SiO2 (rutile): reaching a target transverse strain by varying the strain along [110] under uniaxial stress

Here I looked for the strain along [110] under uniaxial stress that gives SiO2 (rutile) a transverse strain of 0.114 %, allowing a deviation of 0.020 %. All runs used LDA in VASP 6.6.1. Since the calculations can only be done at -2, -1, +1 and +2 %, the question really comes down to which of these settings gets closest.

The first run, at +1 %, gives -0.102 %. The current result is too low, and a crystal that is stretched in one direction usually shrinks across it. Putting those two together, the next setting to try was -1 %. It gave 0.113 %. That is close enough to 0.114 %, so no further runs were needed.